Using GPAW and PW91, we sought the strain along [0001] under uniaxial stress at which the mean nearest-neighbour distance of GaInP2 (R3m) comes to 2.4462 Å, with a tolerance of 0.0005 Å. No setting other than 0, +0.5, +1 and +1.5 % can be run.

The run at +1 % comes first and gives 2.4496 Å. Because stretching a crystal usually moves its atoms apart, a result that is too high points to +0.5 %. That run gives 2.4459 Å. This lies close enough to the target of 2.4462 Å, and the search is complete after two runs.